# Which crystal fits? A target surface energy among films with (11-20) faces

This search covers 16 films with (11-20) faces. The goal is a surface energy of 2.004 J/m², within 0.040 J/m². Candidates are calculated one at a time with EAM in LAMMPS. Previous calculations provide the mean nearest-neighbour distance for all candidates. They are listed in the following table.

| candidate | crystal structure | film | mean nearest-neighbour distance (Å) |
|---|---|---|---|
| Al2NiAg(11-20) | R3m | 4.3 Å | 2.621 |
| AlCoCu(11-20) | P3m1 | 5.3 Å | 2.502 |
| TiAlCu(11-20) | P3m1 | 6.9 Å | 2.657 |
| AlCuAg(11-20) | R3m | 4.3 Å | 2.604 |
| Al2NiCuPt(11-20) | P3m1 | 4.1 Å | 2.544 |
| Al7Cu(11-20) | R-3m | 7.1 Å | 2.723 |
| Re(11-20) | hcp | 6.9 Å | 2.686 |
| FeCo(11-20) | R-3m | 6.4 Å | 2.465 |
| CoNiCu(11-20) | P3m1 | 6.2 Å | 2.471 |
| Cu2Au(11-20) | CdI2 type | 5.4 Å | 2.515 |
| Al4NiCu2(11-20) | R3m | 6.9 Å | 2.592 |
| FeCo2Ni4(11-20) | R-3m | 4.9 Å | 2.464 |
| Co2Ni2Pt(11-20) | R3m | 7.7 Å | 2.479 |
| AuPd(11-20) | R-3m | 5.7 Å | 2.682 |
| FePd(11-20) | R-3m | 8.2 Å | 2.581 |
| Al3Co(11-20) | R-3m | 5.6 Å | 2.504 |

Among films with (11-20) faces, a larger mean nearest-neighbour distance mostly goes with a lower surface energy. This is known from earlier results. It guides the choice of candidates. We start with Al2NiCuPt(11-20). The result is 1.443 J/m². The result is below the target. The next candidate should have a smaller mean nearest-neighbour distance. We take FeCo(11-20), whose mean nearest-neighbour distance is 2.465 Å. It gives 2.018 J/m². The value agrees with 2.004 J/m² within the tolerance. So this crystal is the one we wanted.